We want the change in volume per atom of Lu2TlAg (Heusler) to be −3.7 %, within 0.2 %, and vary the pressure to get there. The calculations use optB88-vdW in VASP 6.6.1. Only the following settings can be run: 1.5, 3, 4.5 and 6 GPa.

At 1.5 GPa the result is −2.0 %.

Next run: 3 GPa, which gives −3.7 %. It was chosen because the first run used a setting at one end of the range and gave too high a value, so all remaining candidates lie on one side.

The result falls within the tolerance. No further runs are needed.